**Setting the density of ScInO3 (R3c) through the pressure**

For ScInO3 (R3c), the aim is to find the pressure at which the density becomes 6.02 g/cm³, within 0.02 g/cm³. This was done with PBEsol, using VASP 6.6.1. Keep in mind that we can run it at 0, 3, 6, 9 and 12 GPa, and at no other setting.

The first setting tried was 0 GPa, and it gave 5.66 g/cm³. Up to now the value is too low. It is known that pressure raises the density. Following that, the search moves on to 3 GPa, where the result is 5.75 g/cm³.

A straight line through the last two runs reaches the target at about 12.0 GPa. The nearest setting available is 12 GPa, which gave 6.02 g/cm³. That meets the target within the tolerance, so there was no need to go further. In all, the search used three runs.